### Screening crystals of space group R-3 by band gap

The question was which of 9 crystals of space group R-3 reaches a band gap of 2.099 eV within 0.100 eV, and we answered it by calculating one candidate at a time with PBE in GPAW 26.7.0. From earlier calculations, the candidates have the following values of mean nearest-neighbour distance.

| candidate | mean nearest-neighbour distance (Å) |
|---|---|
| CaCdC2O6 | 1.510 |
| LiNbO3 | 1.941 |
| MnFeO3 | 1.932 |
| TiZnO3 | 1.917 |
| Si | 2.369 |
| C | 1.495 |
| CaSnBi2O6 | 2.174 |
| Cr2Te3 | 2.724 |
| TiFeO3 | 1.939 |

For crystals of space group R-3, earlier results show a smaller band gap mostly where the mean nearest-neighbour distance is larger, so this trend guides the search.

1. A first calculation for CaCdC2O6 yields a band gap of 3.425 eV.
2. Since the result is too high, we chose TiZnO3, whose mean nearest-neighbour distance is larger at 1.917 Å, and obtained 3.047 eV.
3. This is too high, so we turned to a crystal with a larger mean nearest-neighbour distance: CaSnBi2O6, whose mean nearest-neighbour distance is 2.174 Å, gives 2.848 eV.
4. Too high, so a larger mean nearest-neighbour distance was needed next. Si, with a mean nearest-neighbour distance of 2.369 Å, yields 0.000 eV.

Taken together, the results so far and the rule guiding the search place the wanted crystal at a mean nearest-neighbour distance between 2.174 Å and 2.369 Å, but none of the remaining untried candidates falls in that range. The closest result was that of CaSnBi2O6, at 2.848 eV, so the search ends here after four runs without a match.